**A search among crystals of space group R-3m for a given longitudinal speed of sound**

The search covers 12 crystals of space group R-3m. The goal is a longitudinal speed of sound of 4.17 km/s, within 0.20 km/s. Each candidate is calculated in turn with PET-OMat-S in UPET 0.3.1.

Earlier calculations give the mean nearest-neighbour distance for each candidate. They are listed below.

| candidate | mean nearest-neighbour distance (Å) |
|---|---|
| CoNiRu2 | 2.57 |
| Ti4VC5 | 2.14 |
| Ta2Nb3 | 2.82 |
| Zr2FeNi3 | 2.60 |
| SrZrBi2 | 3.12 |
| K2Pb3Bi | 3.52 |
| Cu2SO | 2.23 |
| CdPbSe2 | 2.94 |
| Ta4NbC5 | 2.23 |
| ScTaC2 | 2.25 |
| CdFe6Si | 2.40 |
| TaVGe2 | 2.55 |

The candidates are crystals of space group R-3m. In earlier results for such crystals, a larger mean nearest-neighbour distance mostly went with a lower longitudinal speed of sound. This rule guides the search.

1. The search starts with Ta4NbC5, whose longitudinal speed of sound is 6.49 km/s.
2. That is too high. The next candidate has a larger mean nearest-neighbour distance. It is Zr2FeNi3, at 2.60 Å, and it gives 5.02 km/s.
3. A linear estimate from the last two results gives a mean nearest-neighbour distance of about 2.81 Å. The nearest remaining candidate is Ta2Nb3, with 2.82 Å. Its result is 4.16 km/s.

This crystal is the one sought. No further candidates need checking.